To find the share of I replaced by Cl that brings the density of KI (rock salt) to 2.8 g/cm³ (within 0.1 g/cm³), a series of PBE+SOC calculations was run in SIESTA. Runs are available only at 0, 25, 50 and 75 %.

First, at 0 %: 3.0 g/cm³. Run one was made at the end of the range and returned too high a value. That leaves settings on one side only. 50 % comes next and gives 2.5 g/cm³. Drawing a straight line through the last two results puts the target near 20 %. At 25 %, the nearest setting available, the result is 2.8 g/cm³. This lies within tolerance of the target of 2.8 g/cm³, and the search ends after three runs.